**Search over strain along [1-100] under uniaxial stress for a chosen transverse strain of MoP (P6_3/mmc)**

This section searches for the strain along [1-100] under uniaxial stress at which MoP (P6_3/mmc) has a transverse strain of −0.4 %, within 0.1 %. The runs use PET-OMAD-S in UPET. No values are stored for settings other than -3, -1.5, +1.5 and +3 %.

The first run, at −1.5 %, gives 0.4 %.

The value so far is too high. Since a crystal that is stretched in one direction usually shrinks across it, the next run uses +1.5 %, which gives −0.4 %. With the target of −0.4 % met within the tolerance, the search ends.